Search over strain along [110] under uniaxial stress for a target density of SiO2 (rutile)

Runs with PET-OMAD-S in UPET were carried out on SiO2 (rutile) to find the strain along [110] under uniaxial stress that gives a density of 4.31 g/cm³, within 0.01 g/cm³. For this question, results can be obtained at -3.6, -2.4, -1.2 and 0 % only.

A first run was made at 0 %, giving 4.23 g/cm³.

Because stretching a crystal usually lowers its density, a value that is too low indicates on which side the next setting should lie. The run is therefore made with -2.4 %. It gives 4.31 g/cm³.

The tolerance is met, so the search is ended here.